The search seeks, among 16 crystals of space group Cmmm, one with a density of 4.2 g/cm³ to within 0.3 g/cm³, calculating each candidate in turn with PBE in VASP.

For each candidate the mean atomic mass is known beforehand:

| candidate | mean atomic mass (u) |
|---|---|
| Al3Sb2P | 59 |
| Si4Ge | 37 |
| NaRh | 63 |
| ZnPd4F3 | 69 |
| PN | 22 |
| Al4B3P | 21 |
| PbTe | 167 |
| KRh | 71 |
| NbAl3Pb | 76 |
| Sn2TeO3 | 69 |
| Si3Ge | 39 |
| ZnH2 | 22 |
| GaIn2As3 | 87 |
| Zr3SnSe | 94 |
| Hf3AlN4 | 77 |
| Mg2Ga2O3 | 34 |

Candidates are selected according to a trend among crystals of space group Cmmm: earlier results show that a higher mean atomic mass mostly goes with a higher density.

1. For PN, the first candidate, the density comes out as 2.2 g/cm³.
2. Too low, so the search turns to a higher mean atomic mass, choosing Al3Sb2P (59 u), which gives 4.7 g/cm³.
3. Too high, so the search turns to a lower mean atomic mass, choosing Si3Ge (39 u), which gives 4.0 g/cm³.

This crystal is therefore the one sought, and the search ends.